### Searching crystals that contain sulfur for a given formation energy

Here we look for a crystal among 10 crystals that contain sulfur with a formation energy of -0.6111 eV/atom, within 0.0100 eV/atom, calculating the formation energy with PBEsol+D3(BJ) in VASP 6.6.1 candidate by candidate. For each candidate, the volume per atom is known from earlier calculations:

| candidate | volume per atom (Å³) |
|---|---|
| NaHS (Pbcm) | 15.4 |
| Ca3CS (Pm-3m) | 21.8 |
| ZnBeS2 (P-4m2) | 16.2 |
| NaHS (P2_1/m) | 15.5 |
| SnS2 (CdI2 type) | 21.2 |
| CuInS2 (P-4m2) | 20.2 |
| NaHS (R3m) | 15.5 |
| Cd4Se3S (P-43m) | 26.5 |
| Cd4Te3S (P-43m) | 30.6 |
| Cd4TeSe2S (P-42m) | 27.8 |

As a guide, earlier results show that crystals that contain sulfur with a larger volume per atom mostly have a higher formation energy.

1. First up is NaHS (Pbcm), with a result of -0.7948 eV/atom.
2. The value falls short, so the search turns to SnS2, whose volume per atom is larger at 21.2 Å³. Its result is -0.6081 eV/atom.

So this is the crystal in question, and the search stops after two runs.